Calculations with PBE in CP2K were used to determine at which pressure the volume per atom of PdTe2 (CdI2 type) comes to 23.86 Å³, within 0.10 Å³. Runs are available at 0, 1.5, 3 and 6 GPa and at no other settings, which means the setting in question can only be one of these.

The search begins at 0 GPa, where the result is 26.15 Å³. It is known that pressure lowers the volume per atom. With the current value too high, this pointed the search toward 1.5 GPa, and the run there gave 25.34 Å³. A linear estimate from the last two results places the target near 4.2 GPa. The closest setting available is 3 GPa, where the value is 24.73 Å³. A straight line through the last two runs reaches the target at about 5.1 GPa, so the nearest available setting, 6 GPa, is taken next and gives 23.79 Å³. That is close enough to 23.86 Å³ to fall within the tolerance, and no further runs were needed.

For reference, the runs discussed so far are listed below in chronological order.

```
pressure (GPa)  volume per atom (Å³)
0                              26.15
1.5                            25.34
3                              24.73
6                              23.79
```